To find a crystal among 9 crystals of two elements with an effective hole mass of 1.22 mₑ (within 0.06 mₑ), candidates were calculated one after another at the LDA level using CP2K. Structural relaxation preceded these calculations and was done with PBEsol. Earlier calculations provide the minimum direct gap for every candidate, as summarized below.

```
candidate        minimum direct gap (eV)
SiGe (Cm)                          0.717
Si4Ge (R3m)                        1.254
Al2O3 (R-3c)                       5.996
Si3N4 (P6_3/m)                     4.315
SiO2 (P4_12_12)                    6.805
Ga2O3 (R-3c)                       2.839
Si3N4 (P31c)                       4.659
BN (wurtzite)                      8.226
SiO2 (P4_32_12)                    6.818
```

For crystals of two elements, earlier results indicate that the effective hole mass is mostly larger where the minimum direct gap is larger. We use this to guide the choice.

The search starts with Si4Ge, which yields an effective hole mass of 0.19 mₑ. Since the result falls short of the target, we moved to a larger minimum direct gap and calculated Al2O3 (5.996 eV), obtaining 1.25 mₑ. As this value agrees with 1.22 mₑ within the tolerance, this is the crystal sought, and the search ends here.